Among 13 crystals that contain silicon, which one reaches a longitudinal speed of sound of 5.26 km/s, to within 0.09 km/s? Candidates are calculated one by one with PET-OMat-S in UPET. The following table gives the known mean atomic mass for every candidate.

| candidate | mean atomic mass (u) |
|---|---|
| SiC3 (Imm2) | 16.0 |
| Pd5PtSi2Ge (Amm2) | 95.1 |
| Fe6SiGeSn (P-6) | 61.6 |
| TaNiSi2 (Pmn2_1) | 74.0 |
| Cr3Si (Fm-3m) | 46.0 |
| Si2Ge3Pb (P3m1) | 80.2 |
| ZrTi3Si4Ge4 (C222) | 53.1 |
| Ta3Si4Ge2 (C2) | 88.9 |
| ZrHfSiGe (P2_1/m) | 92.6 |
| HfMn3Fe3SiGe5 (P2) | 69.4 |
| Si3Sn (Cmcm) | 50.7 |
| MoSiGe (Cmcm) | 65.6 |
| VNi2PtSi4 (Pm) | 59.5 |

For crystals that contain silicon, earlier results suggest that a higher mean atomic mass mostly goes with a lower longitudinal speed of sound, and the choice of candidates follows this.

I start with MoSiGe, which gives 6.94 km/s. The result is above the target. I turn to a crystal with a higher mean atomic mass, Si2Ge3Pb (80.2 u), which gives 4.16 km/s. The last two results, on a straight line, call for a mean atomic mass near 74.4 u. TaNiSi2 comes closest with 74.0 u and gives 5.20 km/s. So this is the crystal that fits the target of 5.26 km/s. The search ends after three runs.